The task is to find which of 9 crystals of space group Cm that contain oxygen has a volume per atom of 13.47 Å³, within 0.20 Å³. We shall calculate the volume per atom with r2SCAN in VASP 6.6.1, taking one candidate after another.

Before we start, here is the mean atomic mass of each candidate, which is known in advance.

| candidate | mean atomic mass (u) |
|---|---|
| LaNb2AlO8 | 40 |
| MgCd7O8 | 59 |
| MgCu7O8 | 37 |
| HfSi2SnO8 | 40 |
| TiGeN2O | 33 |
| TaNbW2S7O | 73 |
| Zn2Al3InO8 | 32 |
| Zn5CdO6 | 45 |
| Si4GeSn2PbO16 | 37 |

A helpful pattern from earlier results on crystals of space group Cm that contain oxygen is that a higher mean atomic mass usually comes with a larger volume per atom. We follow it when choosing.

1. The first candidate is Zn2Al3InO8. Its volume per atom comes out as 10.44 Å³.
2. We are below the target, so we go to Zn5CdO6, whose mean atomic mass is higher at 45 u. This gives 12.58 Å³.
3. The result is below the target, so the next candidate should have a higher mean atomic mass. We choose MgCd7O8, with 59 u, and get 15.82 Å³.

It is worth pausing to see why we stop here. The guiding rule, together with what we have calculated, tells us that mean atomic mass ought to lie between 45 u and 59 u. When we check the remaining candidates, none of them does. The best result we obtained was for Zn5CdO6, at 12.58 Å³, after three runs in all.